The target was a minimum direct gap of 2.31 eV, within 0.09 eV, among 12 crystals that contain germanium. Each candidate was calculated separately with PBEsol in FLEUR MaX-R8.1. Before these calculations, all structures had been relaxed using PBE.

The table below gave the known mean atomic mass of each candidate.

| candidate | structure | mean atomic mass (u) |
|---|---|---|
| Si3Ge | P2_1/m | 39.22 |
| Ti3GeO8 | Cmmm | 28.69 |
| Ge3Sn2Te5 | C2/m | 109.33 |
| Cd2GeSnO6 | R3 | 51.22 |
| Sc2GeTe4 | I-4m2 | 96.13 |
| SiGeO4 | I-4 | 27.45 |
| Si5Ge | P3m1 | 35.51 |
| GeO2 | I4_1/amd | 34.88 |
| Si5GeN8 | R-3m | 23.22 |
| GeO2 | P4_2/mnm | 34.88 |
| Ge2Bi2Te5 | Cm | 133.47 |
| CsGeI3 | cubic perovskite | 117.25 |

Since earlier results for crystals that contain germanium had mostly paired a higher mean atomic mass with a smaller minimum direct gap, this relation was used to pick the next candidate.

Ge2Bi2Te5 was calculated first and gave 0.38 eV. A result that low called for a lower mean atomic mass. The next candidate, Sc2GeTe4, with a mean atomic mass of 96.13 u, gave 0.19 eV. Against the rule of thumb, the result for Sc2GeTe4 lay further from the target than before. The mean atomic mass thus did not account for everything, and the search proceeded. Since the value was below the target, the search moved to a lower mean atomic mass with Ti3GeO8, at 28.69 u, which gave 1.42 eV. The result fell short of the target, and Si5GeN8, whose mean atomic mass was 23.22 u, was chosen for its lower mean atomic mass. It gave 2.27 eV. With this result, the crystal that had been sought was found after four runs.